## Shear modulus screening of crystals that contain copper against a target value

The aim is to find which of 11 crystals that contain copper has a shear modulus of 41 GPa, to within 3 GPa. The shear modulus is calculated for one candidate at a time with PET-MAD-S 1.6 in UPET.

The volume per atom of each candidate is known from earlier calculations and is listed below.

```
candidate              volume per atom (Å³)
In2CuSn (P2_1/m)                      22.23
CaZnCu4 (Cmmm)                        15.12
Ta2Al5Cu (P4/mmm)                     15.25
CdCu2SiSe4 (I-4)                      22.52
YNbCu2Si4 (P4mm)                      15.76
LiCuCl2 (P4/mmm)                      16.53
BeCuN (P2_1/c)                         9.95
CuAuSnBi (P3m1)                       22.08
La4Cu2AgHgSb8 (I-42m)                 26.14
CuCl (zinc blende)                    19.13
ZnCu6 (R-3m)                          11.77
```

Among crystals that contain copper, a larger volume per atom has mostly gone with a lower shear modulus in earlier results. This trend is used to choose which candidate to try.

The search starts with BeCuN, which gives 48 GPa. Since the result is above the target, ZnCu6 is chosen next for its larger volume per atom of 11.77 Å³. Its result is 50 GPa. The rule of thumb fails for ZnCu6, whose result lies further from the target, so the volume per atom cannot be all that matters. The search continues from here. With the value above the target, a candidate with a larger volume per atom is needed, and CaZnCu4 (15.12 Å³) gives 41 GPa. At 41 GPa, CaZnCu4 satisfies the target of 41 GPa, so the search is complete after three runs.